PET-OMAD-S calculations in UPET 0.3.1 are used to find at which pressure the bulk modulus of MgGeO3 (R-3) equals 192.62 GPa, within 3.00 GPa. Calculations can be carried out only at the following settings: 0, 4, 8 and 12 GPa.

Starting at 0 GPa, the result is 173.73 GPa. Because the opening run used the extreme setting and fell short of the target, the remaining options all lie on one side of it. Next in line is 8 GPa, with a result of 209.70 GPa. Next, a linear estimate through the last two runs gives about 4.2 GPa, so the run is made at 4 GPa, the nearest available. It gives 191.70 GPa. This is within the tolerance of the target, and the search ends.